Progress on finding a wanted basal-plane phonon-limited resistivity at 300 K among crystals of space group P4mm

Our aim is a crystal with a basal-plane phonon-limited resistivity at 300 K of 13.8 μΩ cm, within 0.4 μΩ cm, among 10 crystals of space group P4mm. We calculate candidates one after the other with r2SCAN in the unnamed code.

Earlier calculations provide the Fermi velocity of each candidate, listed below.

```
candidate  mean Fermi velocity (×10⁵ m/s)
TiTaRe2                              5.55
TaAlCoNi                             3.93
TiTaW2                               4.27
TiAlWMo                              3.11
TiTaMo2                              4.48
TaAlCoRh                             4.55
NbPtIrRu                             4.36
AlCu2Ag                             11.36
TiAlAg2                              4.30
TiWGe2                               5.23
```

For crystals of space group P4mm, earlier results show that the basal-plane phonon-limited resistivity at 300 K mostly falls as the Fermi velocity rises, with a higher Fermi velocity giving a lower basal-plane phonon-limited resistivity at 300 K. This steers the search.

1. First we calculate TiAlAg2 and obtain 15.6 μΩ cm.
2. Too high. We therefore turn to TiWGe2, whose Fermi velocity is higher at 5.23 ×10⁵ m/s, and obtain 13.7 μΩ cm.

The result identifies this crystal as the one sought, which completes the search.